Determination of the strain along [0001] under uniaxial stress that gives V2CN (P-3m1) a prescribed mean nearest-neighbour distance

This entry determines the strain along [0001] under uniaxial stress at which V2CN (P-3m1) attains a mean nearest-neighbour distance of 2.0623 Å, within a tolerance of 0.0009 Å. The calculations use PBEsol and were run in VASP 6.6.1. Only the settings -2, -1, 0, +1 and +2 % are accessible to calculation.

The first run, at 0 %, gives 2.0670 Å. At this stage the result is too high. It is known that stretching a crystal usually moves its atoms apart, and the search therefore moves to -2 %, where the value is 2.0577 Å. According to a straight line through the last two points, the target lies at about -1.0 %. Of the available settings, -1 % is nearest. It yields 2.0623 Å. It agrees with the target of 2.0623 Å within the tolerance, which concludes the search.